Which of 12 films that contain oxygen has an ionisation energy of 4.257 eV, within 0.100 eV? You calculate the ionisation energy for one candidate at a time with PBE in VASP 6.6.1. The table below lists the mean nearest-neighbour distance of each candidate, taken from earlier calculations.

```
candidate	crystal structure	film	mean nearest-neighbour distance (Å)
Cd2Sn3O8(100)	C2/m	10.6 Å	2.10
LaLu2ScO6(11-20)	–	8 Å, Sc at the surface	2.09
CdSnO3(001)	C2/m	7.2 Å	2.07
MgZn5O6(10-10)	P31m	9.9 Å	1.95
GeSnO4(001)	P2_1/c	9.9 Å	1.90
MgO(110)	zinc blende	16.3 Å	1.97
La3LuO6(11-20)	P3m1	7.7 Å	2.24
Si3GeO8(001)	Immm	9.2 Å	1.77
Tl2CO(11-20)	P3m1	3.8 Å	2.21
KAlMo2O8(10-10)	P-3m1	9.7 Å	1.82
NbCrO4(110)	I4_1md	7.0 Å	1.91
Mg3SeO2(11-20)	P-3m1	5.0 Å	2.17
```

Among films that contain oxygen, those with a larger mean nearest-neighbour distance mostly have a lower ionisation energy in earlier results, and this guides our choice.

For Si3GeO8(001), the first candidate, you obtain 7.479 eV. That is too high, so the next candidate has a larger mean nearest-neighbour distance: Mg3SeO2(11-20), with 2.17 Å. It gives 4.326 eV. The value is close enough to 4.257 eV, so this crystal is the answer.